Using UPET with PET-OMat-S, I determine at which biaxial strain in the (010) plane the volume per atom of Ta3Nb2C5 (C2/m) is 11.493 Å³, to within 0.030 Å³. The protocol allows runs at -2.4, -1.2, 0, +1.2 and +2.4 % and at no other settings.

At −2.4 %, the first calculation yields 10.977 Å³. The result so far is too low. Since stretching a crystal usually gives it more volume, I move to −1.2 %, which gives 11.142 Å³. From a straight line through the last two results, I expect the target near +1.4 %. At +1.2 %, the nearest setting I can use, the result is 11.488 Å³. This is within the tolerance, so I stop here.